### Finding the biaxial strain in the (110) plane at which AuPd3 (Cu3Au type) reaches a given density

The target is a density of 14.25 g/cm³ for AuPd3 (Cu3Au type), within 0.03 g/cm³, and the setting to find is the biaxial strain in the (110) plane. The runs used PBEsol in SIESTA 5.4.2. The setup allows runs at -2, -1, 0, +1 and +2 % and at no other settings.

Starting at 0 % gives 14.11 g/cm³. The value so far is too low. Since stretching a crystal usually lowers its density, the next run was −1 %, which gave 14.25 g/cm³. That is close enough to 14.25 g/cm³, so no further runs are needed.